We search 9 crystals of three elements for a minimum direct gap of 3.37 eV, within 0.10 eV. One candidate is calculated at a time, with RPBE in VASP 6.6.1. The structures used here come from an earlier relaxation with PBE.

Candidates and their known mean atomic mass:

```
candidate,mean atomic mass (u)
GaIn3O6 (R3),51
K3Au3Sb2 (R-3m),119
ZnSiS3 (R3c),38
Pb2TeSe (R-3m),155
GeSnC2 (P3m1),54
Cd4Te3Se (R3m),114
ScInO3 (R3c),42
SiGe5N8 (R-3m),36
TiSi3O8 (C2),22
```

For crystals of three elements, earlier results link the two properties. Those with a higher mean atomic mass mostly have a smaller minimum direct gap. The next candidate is chosen on this basis.

The search begins with TiSi3O8, which gives 4.45 eV. The result is above the target. Next is GeSnC2, whose mean atomic mass is higher, at 54 u. It gives 1.33 eV. By a straight line through the last two points, the target lies at a mean atomic mass near 33 u. We pick SiGe5N8, with 36 u. It gives 2.11 eV. No crystal was found. The mean atomic mass of the wanted crystal is expected to lie between 22 u and 36 u, given the results and the rule that guided the search. None of the remaining candidates falls there. The nearest value came from TiSi3O8: 4.45 eV. The search used three runs in total.